## Finding the strain along [010] under uniaxial stress that gives Ge3Sn2Te3S2 (Cm) a chosen mean nearest-neighbour distance

The aim is to find the strain along [010] under uniaxial stress at which Ge3Sn2Te3S2 (Cm) has a mean nearest-neighbour distance of 2.708 Å, within 0.001 Å. The runs use PET-MAD-S 1.6 in UPET. The possible settings are -2.4, -1.6, -0.8 and 0 %. Values between them were not calculated.

The first run, at 0 %, gives 2.723 Å. The result so far was too high. Since stretching a crystal usually moves its atoms apart, the next run used -0.8 %. It gave 2.719 Å. A straight line through the last two runs reaches the target at about -3.00 %. The nearest available setting is -2.4 %. It gives 2.708 Å. The value is within the tolerance of the target, so the search stopped.

The table below lists all runs described above, in the order in which they were made.

\begin{tabular}{lr}
\hline
strain (\%) & mean nearest-neighbour distance (Å) \\
\hline
0 & 2.723 \\
-0.8 & 2.719 \\
-2.4 & 2.708 \\
\hline
\end{tabular}